Using PBEsol in GPAW 26.7.0, we search for the pressure at which the minimum optical phonon frequency of CdHgSeS (R3m) equals 25.82 cm⁻¹ within 0.60 cm⁻¹. In this exercise, calculations are limited to 0, 1, 2 and 4 GPa.

Our first run is at 2 GPa. The result is 23.32 cm⁻¹. The value lies below the target, and one run alone does not show the direction. So we also calculate at 4 GPa and get 16.34 cm⁻¹. A straight line through the last two runs reaches the target at about 1.3 GPa. The nearest available setting is 1 GPa, which gives 26.04 cm⁻¹. This lies within the tolerance of the target, so no further runs are needed.